Our task is to find a crystal. It should have a minimum optical phonon frequency of 196 cm⁻¹, within 4 cm⁻¹. The candidates are 10 crystals of space group I4mm that contain nickel, and we calculate them one by one with SevenNet-l3i5 in SevenNet 0.13.0.

Earlier calculations give the bulk modulus of each candidate. The table below lists these values.

| candidate | bulk modulus (GPa) |
|---|---|
| CeNi2SiGe | 122.97 |
| Fe4Ni3 | 156.17 |
| CoNiCu | 194.12 |
| MnFeNi | 371.08 |
| CoNiMoSi6 | 171.34 |
| CoNiRu | 240.88 |
| CoNiRuSi6 | 172.40 |
| Al3NiRu | 143.20 |
| Al4CoNiRh2 | 177.40 |
| Al4CoNiAg2 | 138.20 |

For crystals of space group I4mm that contain nickel, a higher bulk modulus mostly goes with a higher minimum optical phonon frequency. Earlier results show this. It helps us pick the next candidate.

We start with Al4CoNiAg2. The calculation gives 42 cm⁻¹.

The result is below what we want. We turn to CoNiRu, which has a higher bulk modulus of 240.88 GPa. Its calculation gives 137 cm⁻¹.

The target is higher than this. We move to a crystal with a higher bulk modulus. That is MnFeNi, at 371.08 GPa. The result is 196 cm⁻¹.

This crystal fits. The search is over.